The target is a degree of spin polarisation near the Fermi level of 79.1 %, within 2.0 %, among 9 crystals of space group P4/m. Calculations with PBE in VASP were done for one candidate at a time.

Earlier calculations give the mean nearest-neighbour distance for every candidate, as shown in the following table.

```
candidate  mean nearest-neighbour distance (Å)
Fe5CuRh4                                 2.567
Fe5CoRh4                                 2.541
Fe5NiRh4                                 2.548
MnFeMo4B4                                2.134
Fe5Rh4Ir                                 2.602
MnCr4FeB4                                2.035
MnFeW4B4                                 2.137
Al5Co4Ni                                 2.472
FeCoMo4B4                                2.122
```

For crystals of space group P4/m, earlier results suggest that a larger mean nearest-neighbour distance usually goes with a higher degree of spin polarisation near the Fermi level. This trend helped to decide which candidate to try next.

The search started with MnCr4FeB4, giving a degree of spin polarisation near the Fermi level of 14.2 %. The value is below the target, so the next candidate has a larger mean nearest-neighbour distance. This is Fe5CoRh4 (2.541 Å), which gives 76.0 %. A linear estimate based on the last two results suggests a mean nearest-neighbour distance of about 2.566 Å. Of the remaining crystals, Fe5CuRh4 (2.567 Å) lies nearest to this, and its result is 77.5 %. This is close enough to 79.1 % to meet the tolerance, so this crystal is the one that was wanted.